One at a time, candidates from 8 crystals that contain beryllium are calculated with PBE+D3(BJ) in GPAW until one shows a minimum direct gap of 3.589 eV, within 0.100 eV. All structures used here had first been relaxed with r2SCAN. The search can draw on the mean atomic mass of each candidate, already known and given in the table below.

\begin{tabular}{lr}
\hline
candidate & mean atomic mass (u) \\
\hline
ZnBe2F6 (C222) & 22 \\
ZnBe2Br6 (C222) & 63 \\
BeO (P4\_2/mnm) & 13 \\
ZnBeHgTe3 (Cm) & 110 \\
BeSe (zinc blende) & 44 \\
BeF2 (P6\_222) & 16 \\
ZnBe2Cl6 (C222) & 33 \\
ZnBe2H6 (C222) & 10 \\
\hline
\end{tabular}

For crystals that contain beryllium, previous results indicate that the minimum direct gap is mostly smaller where the mean atomic mass is higher. The search uses this to select candidates. ZnBe2F6 is taken first, with a result of 6.031 eV. Since the value is too high, ZnBe2Br6 is chosen next for its higher mean atomic mass of 63 u. It yields 3.588 eV. With 3.588 eV, ZnBe2Br6 meets the target of 3.589 eV. The search took two runs.